At which biaxial strain in its plane does the work function of Hf3TaSe2S6 (single layer) reach 5.259 eV, within 0.004 eV? Calculations with PBEsol in GPAW answer this. The available settings are 0, +1.5, +3 and +6 %, and no others can be run.

The first setting is 0 %, and it gives 5.268 eV. The first run used a setting at one end of the range, and its result was too high. Only settings on one side of it remain. The next run uses +1.5 % and gives 5.246 eV. Both 0 % and +1.5 % fall outside the tolerance, although the target of 5.259 eV lies between their results. They are neighbours, so no setting remains between them. The nearest result is that of 0 %, 5.268 eV. A straight line through the two results meets the target near +0.6 %.